## Locating the biaxial strain in the (110) plane at which SrCaNi8Sn4 (I422) reaches a set density

Using UPET 0.3.1 with PET-OMat-S, we vary the biaxial strain in the (110) plane for SrCaNi8Sn4 (I422) until its density comes to 7.391 g/cm³, within 0.005 g/cm³. The setting can take the values 0, +0.8, +1.6 and +2.4 %, and runs at intermediate settings are not possible.

We start at 0 % and obtain 7.489 g/cm³. Setting +1.6 % is tried next and gives 7.429 g/cm³. The choice follows from the last result being too high, since stretching a crystal usually lowers its density.

The straight line through the last two results meets the target at roughly +2.61 %. Running at the nearest setting, +2.4 %, gives 7.394 g/cm³. This is within the tolerance, so the search stops here.

All runs so far are collected below in the order they were carried out.

```
strain (%)	density (g/cm³)
0	7.489
1.6	7.429
2.4	7.394
```